This memo reports a search among 10 crystals that contain nitrogen for one with a density of 2.945 g/cm³, to within 0.100 g/cm³. Candidates are calculated one after another with PBEsol using VASP. For guidance, the table gives the already known mean atomic mass of every candidate.

| candidate | structure | mean atomic mass (u) |
|---|---|---|
| Ga3InSb2N6 | P3m1 | 54.30 |
| NaN3 | I4/mcm | 16.25 |
| Sc2C3N6 | C2/m | 19.09 |
| AlGa3As2N2 | Fmm2 | 51.75 |
| NiN2O6 | Pa-3 | 20.30 |
| Sc5InN6 | P-3m1 | 35.30 |
| ZrTi6N7 | C2/m | 34.03 |
| HfSiCN | R3m | 58.15 |
| GaBN2 | R3m | 27.14 |
| YN | P4/nmm | 51.46 |

Among crystals that contain nitrogen, a higher mean atomic mass has mostly gone with a higher density in earlier results, and the search uses this as a guide.

Run 1: GaBN2, with 5.264 g/cm³. The value is above target. A lower mean atomic mass should help, so NaN3 (mean atomic mass 16.25 u) was run next and gives 1.351 g/cm³. A straight line through the last two results puts the target at a mean atomic mass of about 20.69 u. Of the remaining candidates, NiN2O6 comes nearest (20.30 u), and it gives 3.050 g/cm³. Drawing a straight line through the last two points places the target near a mean atomic mass of 20.05 u. Sc2C3N6 (19.09 u) is nearest among those left and gives 2.952 g/cm³. Since this crystal fits, the search stops after four runs.